I wanted to find the biaxial strain in the (110) plane at which Cu3N (ReO3 type) had a volume per atom of 13.53 Å³, to within 0.02 Å³, and ran PBEsol calculations in the unnamed plane-wave code to find it. I was limited to runs at -1.6, -0.8, 0, +0.8 and +1.6 %, so no intermediate settings were tried.

Starting at 0 %, I got 13.34 Å³.

The result so far was too low, and stretching a crystal usually gives it more volume. That pointed to +1.6 % as the next setting, which gave 13.53 Å³. With that run inside the tolerance, the search was complete after two runs.